Exercise: finding a target surface energy among films that contain cerium

Among 13 films that contain cerium, which one has a surface energy of 1.3 J/m², to within 0.1 J/m²? Each candidate is calculated in turn with PET-OMat-S, using UPET.

Earlier calculations have already provided the mean nearest-neighbour distance for all the candidates, which are listed here.

```json
[
  {"candidate": "CeAg2As2(11-20)", "crystal structure": "P-3m1", "film": "4.4 Å", "mean nearest-neighbour distance (Å)": 2.68},
  {"candidate": "CeAuSb2(100)", "crystal structure": "P4/nmm", "film": "4.4 Å", "mean nearest-neighbour distance (Å)": 2.90},
  {"candidate": "CeFeSi(100)", "crystal structure": "P4/nmm", "film": "4.0 Å", "mean nearest-neighbour distance (Å)": 2.26},
  {"candidate": "CeFe2Si2(101)", "crystal structure": "I4/mmm", "film": "3.6 Å", "mean nearest-neighbour distance (Å)": 2.35},
  {"candidate": "CeRu2Si2(100)", "crystal structure": "I4/mmm", "film": "4.2 Å", "mean nearest-neighbour distance (Å)": 2.42},
  {"candidate": "LaCeAl2Si2(010)", "crystal structure": "Imm2", "film": "4.3 Å", "mean nearest-neighbour distance (Å)": 2.67},
  {"candidate": "BaCeO3(001)", "crystal structure": "Pnma", "film": "12.4 Å", "mean nearest-neighbour distance (Å)": 2.31},
  {"candidate": "CeNi2SiGe(100)", "crystal structure": "I4mm", "film": "4.1 Å", "mean nearest-neighbour distance (Å)": 2.38},
  {"candidate": "CeNi2As2(100)", "crystal structure": "I4/mmm", "film": "8.0 Å", "mean nearest-neighbour distance (Å)": 2.46},
  {"candidate": "CePt(110)", "crystal structure": "Cmcm", "film": "7.2 Å", "mean nearest-neighbour distance (Å)": 2.90},
  {"candidate": "CeCo2Si2(100)", "crystal structure": "I4/mmm", "film": "5.8 Å", "mean nearest-neighbour distance (Å)": 2.39},
  {"candidate": "Ce2Al2SiGe(010)", "crystal structure": "Imm2", "film": "4.2 Å", "mean nearest-neighbour distance (Å)": 2.67},
  {"candidate": "CeSi(001)", "crystal structure": "Pnma", "film": "5.9 Å", "mean nearest-neighbour distance (Å)": 2.68}
]
```

For films that contain cerium, previous calculations suggest that as the mean nearest-neighbour distance rises, the surface energy tends to fall. We choose the next candidate on that basis.

We start with CePt(110). Its surface energy is calculated to be 0.7 J/m². Since the value is too low, we try LaCeAl2Si2(010), whose mean nearest-neighbour distance is smaller at 2.67 Å. The result is 0.9 J/m². The value lies below the target, and the next choice is therefore CeNi2As2(100), with a smaller mean nearest-neighbour distance of 2.46 Å. Its result is 1.1 J/m². To bring the value up, we pick a crystal with a smaller mean nearest-neighbour distance: CeNi2SiGe(100), at 2.38 Å. This gives 1.3 J/m². That matches the target of 1.3 J/m² within the tolerance, and the search is complete after four runs.